Searching over biaxial strain in its plane for a target effective electron mass in Mo2TeS3 (single layer)

For Mo2TeS3 (single layer) I wanted the biaxial strain in its plane at which the effective electron mass reaches 0.890 mₑ, within 0.020 mₑ. I searched for it with PBEsol calculations in GPAW. The available settings are -1.5, 0, +1.5 and +3 %. No runs are possible between or beyond these values.

I started at 0 %, which gave 0.698 mₑ.

The value is too low, and one run alone does not show the direction. A second run at +1.5 % gave 0.473 mₑ.

Drawing a straight line through the last two results, I expected the target near −1.3 %. The closest setting I could use was −1.5 %, which gave 0.880 mₑ.

Since this lies within the tolerance, no further runs were needed. The search took three runs in total.